## Finding a target volume per atom among crystals of three elements

It is to be determined which of 14 crystals of three elements reaches a volume per atom of 34.0 Å³, with a tolerance of 0.9 Å³. The calculations are run one candidate at a time in VASP, with PBE.

Already available for all candidates is the mean atomic mass, as listed below.

| candidate | mean atomic mass (u) |
|---|---|
| HfSn2Se6 (P1) | 99 |
| Hf2TaN3 (P4mm) | 97 |
| KPrI4 (P6/mmm) | 115 |
| Pd2Bi2Te (R-3m) | 152 |
| LaTlCl4 (R-3m) | 81 |
| Be2CdS3 (P6/mmm) | 38 |
| CaTi2N2 (P3m1) | 33 |
| Cd4Te3O (P4mm) | 106 |
| MgBe3Ge (P6/mmm) | 25 |
| NiSbO4 (F-43m) | 41 |
| Be5GeN2 (P3m1) | 18 |
| Mg4BrO3 (P-43m) | 28 |
| Zn2CdSe3 (P6mm) | 80 |
| Al2GaTe4 (I-4) | 91 |

For crystals of three elements, earlier results indicate that the volume per atom is mostly larger when the mean atomic mass is higher. This trend was applied when selecting candidates.

A first calculation for NiSbO4 yields 10.6 Å³.

The value lies below the target, and a candidate with a higher mean atomic mass is taken: KPrI4 (115 u), which gives 52.4 Å³.

Fitting a straight line to the last two results gives a mean atomic mass of about 82 u. So LaTlCl4 is next, at 81 u. Its result is 31.8 Å³.

Since the value is too low, a higher mean atomic mass is looked for. Al2GaTe4 (91 u) is chosen and gives 33.8 Å³.

Since the result lies within the tolerance of the target, the search among the crystals is ended here, after four runs.